Solution: choosing the share of Br replaced by Cl that gives NaBr (rock salt) its wanted band gap

Using PBEsol in FLEUR, runs at several settings of share of Br replaced by Cl are made until the band gap of NaBr (rock salt) lies within 0.05 eV of 4.08 eV. Results can be obtained for 0, 25, 50, 75 and 100 %, and for no other settings.

A first calculation at 75 % yields 4.74 eV.
Too high so far. A second run at 50 %, needed to see the direction, gives 4.48 eV.
The straight line through the last two points meets the target near 12 %. Next, then, is 0 %, with 4.08 eV.
The search therefore ends here, after three runs, with a result close enough to 4.08 eV.